Matching a target transverse speed of sound within crystals of space group P31m

Question: which of the 13 crystals of space group P31m reaches a transverse speed of sound of 3.31 km/s, within 0.10 km/s? It is answered by calculating one candidate at a time with PBEsol in VASP.

The table gives the known mean atomic mass of the candidates:

```json
[
  {"candidate": "Mg6Te5Se", "mean atomic mass (u)": 71.9},
  {"candidate": "Sc3Al2InN6", "mean atomic mass (u)": 32.3},
  {"candidate": "AlB5N6", "mean atomic mass (u)": 13.8},
  {"candidate": "Zn3Be3Te2Se3S", "mean atomic mass (u)": 62.3},
  {"candidate": "Al2GaIn3Sb6", "mean atomic mass (u)": 99.9},
  {"candidate": "Zn3Be3TeSe3S2", "mean atomic mass (u)": 54.3},
  {"candidate": "Al5GaP2N4", "mean atomic mass (u)": 26.9},
  {"candidate": "Al5InP6", "mean atomic mass (u)": 36.3},
  {"candidate": "AlGa3In2N6", "mean atomic mass (u)": 45.8},
  {"candidate": "Mg3Zn2CdSe3S3", "mean atomic mass (u)": 54.1},
  {"candidate": "Ga6AsN5", "mean atomic mass (u)": 46.9},
  {"candidate": "Zn3Si2GeC3S3", "mean atomic mass (u)": 38.1},
  {"candidate": "Al6SbAs3P2", "mean atomic mass (u)": 47.5}
]
```

For crystals of space group P31m, earlier results suggest that a higher mean atomic mass mostly comes with a lower transverse speed of sound. The candidates are picked with this in mind.

Candidate one, Zn3Si2GeC3S3, has a transverse speed of sound of 4.27 km/s. The result lies above the target, so Al6SbAs3P2, whose mean atomic mass is higher at 47.5 u, is tried. It gives 3.31 km/s. That matches the target of 3.31 km/s, and the search stops after two runs.